We search 11 crystals that contain germanium for one with a band gap of 0.34 eV (to within 0.01 eV), calculating candidates one by one with rev-vdW-DF2 in Quantum ESPRESSO.

We start from the formation energy of the candidates, as found in earlier calculations.

| candidate | formation energy (eV/atom) |
|---|---|
| Nb4Ge3Pb4C5 (P3m1) | 0.76 |
| TaSi7Ge4C4 (P3m1) | 0.16 |
| PtGeSb2Te5 (P3m1) | -0.09 |
| Ge2Sb4Te5Se3 (Cm) | -0.15 |
| TaGe (R-3m) | 0.44 |
| GeSnTeS (R3m) | -0.32 |
| Ge2Sn3Se5S5 (P3m1) | -0.31 |
| GeSn2C (P-6m2) | 1.12 |
| Ge3SnTeSeS2 (Pm) | -0.31 |
| Ge5Sn3TeSe7 (Pm) | -0.30 |
| Ge2Sn2AsS2Cl (Pm) | -0.39 |

Since earlier results for crystals that contain germanium mostly pair a higher formation energy with a smaller band gap, we choose candidates accordingly.

Starting with Ge5Sn3TeSe7, we obtain a band gap of 0.55 eV. The result is above the target. Next is TaSi7Ge4C4, with a higher formation energy of 0.16 eV/atom, giving 0.00 eV. The value is too low, and Ge2Sb4Te5Se3, having a lower formation energy of -0.15 eV/atom, is therefore examined. It gives 0.34 eV. The calculation for Ge2Sb4Te5Se3 gives 0.34 eV and meets the target, so the search ends after three runs.